The strain along [11-20] under uniaxial stress is varied until the transverse strain of Bi2Te3 (R-3m), calculated with rev-vdW-DF2 in CP2K, lies within 0.1 % of 0.6 %. The choice is limited to -3, -1.5, +1.5 and +3 %, since runs are possible only there.

The search starts at +1.5 %, which gives -0.5 %. -1.5 % comes next and gives 0.5 %. It was chosen because the value so far is too low and a crystal that is stretched in one direction usually shrinks across it. This meets the target of 0.6 % within the tolerance after two runs.